To find the pressure at which the volume per atom of WS3 (P4/nmm) comes to 26.00 Å³ (within 0.20 Å³), I ran LDA calculations in SIESTA. The available runs are at 0, 1.5, 3 and 6 GPa, and computing at any other setting was not possible.

At 3 GPa, the first calculation comes out at 25.02 Å³. So far the result is too low, and pressure lowers the volume per atom. That points to 1.5 GPa, and running it gave 25.87 Å³. Close enough: the result is within tolerance, and two runs were needed in total.